Searching films that contain chlorine for a chosen ionisation energy

We ask which of 16 films that contain chlorine has an ionisation energy of 6.6 eV, within 0.1 eV. The ionisation energy is calculated with HSE06@PBE in GPAW, one candidate at a time. The structures used here had previously been relaxed with PBE.

For each candidate, the table below lists the band gap obtained in earlier calculations.

| candidate | crystal structure | film | band gap (eV) |
|---|---|---|---|
| KCl(110) | CsCl type | 10.8 Å | 5.45 |
| Mg2PCl(11-20) | P3m1 | 11.9 Å | 2.32 |
| KClO3(100) | Pnma | 20.7 Å | 6.91 |
| CsTlICl(110) | P4mm | 10.5 Å | 3.59 |
| Li3AgBrCl3(100) | I4mm | 7.8 Å | 4.29 |
| LiYNCl(11-20) | R3m | 3.5 Å | 2.81 |
| Li4Cl3F(10-10) | – | 14 Å, F at the surface | 6.99 |
| Li4ICl3(10-10) | – | 14 Å, I at the surface | 4.34 |
| KSClO3(001) | – | 7 Å, S at the surface | 3.58 |
| NaCl(110) | rock salt | 10.0 Å | 5.52 |
| Mg2Zn2ClF7(100) | – | 13 Å, Cl at the surface | 2.82 |
| CsClO3(100) | Pmn2_1 | 16.4 Å | 6.56 |
| CaClF(11-20) | P6_3/mmc | 7.8 Å | 6.85 |
| Cs2SnCl6(111) | Fm-3m | 18.6 Å | 4.04 |
| RbKCl2(110) | P4/mmm | 9.8 Å | 5.98 |
| LaClO(100) | P4/nmm | 4.1 Å | 6.92 |

For films that contain chlorine, earlier results indicate that the ionisation energy is mostly higher where the band gap is larger. This relation helps in choosing which candidate to try.

For CsClO3(100), the first candidate, the calculated ionisation energy is 7.4 eV. This is too high, so a crystal with a smaller band gap is chosen next: KCl(110), with a band gap of 5.45 eV. It gives 6.6 eV. Since this result falls within the tolerance, this is the crystal that was sought, found after two runs.